Among 11 crystals of space group P4mm, we look for a mean nearest-neighbour distance of 2.19 Å within 0.03 Å, computing each candidate with PET-MAD-S 1.6 in UPET 0.3.1.

Each candidate comes with a known mean atomic mass, as listed here:

```
candidate,mean atomic mass (u)
Sc2AlInN4,36.0
ScGe2SbTe2,94.5
La2Pd3IrPb4,161.8
La2Pd3IrSn4,126.4
TiCu2W,89.7
La2Pd3IrGe4,108.0
W3MoS12,64.5
Ta2NbRu4W,130.4
Cr3MoO12,27.7
BaSrTi2O6,41.7
PtRhIr2,170.6
```

For crystals of space group P4mm, earlier results link a higher mean atomic mass with a larger mean nearest-neighbour distance in most cases. The next choice relies on this.

The first candidate is Ta2NbRu4W, and its mean nearest-neighbour distance comes out as 2.71 Å.

The result lies above the target. We move to a lower mean atomic mass and choose W3MoS12 (64.5 u), which yields 2.21 Å.

This crystal is the one the search looks for, and the search ends after two runs.